**Searching among crystals of space group C2/m for a crystal with a chosen longitudinal speed of sound**

Target for this search: a longitudinal speed of sound of 3.8 km/s, within 0.2 km/s, among 11 crystals of space group C2/m. Candidates are calculated in turn with PET-OMat-S in UPET.

Each candidate's volume per atom, taken from earlier calculations, appears in the following table.

```json
[
  {"candidate": "Y5Al3N8", "volume per atom (Å³)": 12.96},
  {"candidate": "TaW4", "volume per atom (Å³)": 16.50},
  {"candidate": "Ti5VC6", "volume per atom (Å³)": 9.97},
  {"candidate": "Na2BiSbTe4", "volume per atom (Å³)": 33.06},
  {"candidate": "Y6ScAlN8", "volume per atom (Å³)": 13.58},
  {"candidate": "Ta2W3", "volume per atom (Å³)": 16.88},
  {"candidate": "Mg2MnB6", "volume per atom (Å³)": 8.82},
  {"candidate": "Ti3CN2", "volume per atom (Å³)": 9.80},
  {"candidate": "Li2VMn3O8", "volume per atom (Å³)": 10.71},
  {"candidate": "CdPbS2", "volume per atom (Å³)": 23.99},
  {"candidate": "Si3Pb2", "volume per atom (Å³)": 27.71}
]
```

For crystals of space group C2/m, earlier results indicate that longitudinal speed of sound mostly falls where volume per atom is larger. The search uses this to pick candidates.

The search begins with Ta2W3, which gives 4.5 km/s. Since the result is above the target, Si3Pb2 is chosen next for its larger volume per atom of 27.71 Å³. Its result is 3.7 km/s. This crystal is the one that was looked for, and the search ends here.